This search looks for the strain along [001] under uniaxial stress that brings the uniaxial stress of SrSn2PbO6 (I-42m) to -2.0 GPa, to within 0.4 GPa, using MACE-MPA-0 in MACE 0.3.16. Because runs can only be performed at -2, -1, +1 and +2 %, the question comes down to choosing among these settings.

A first calculation at +1 % yields 1.8 GPa.

It is known that more stretching needs more tensile stress. Since the value found so far is too high, the search shifts accordingly to -1 %, where the result is -2.0 GPa.

That is within the tolerance, so the search ends there, after two runs.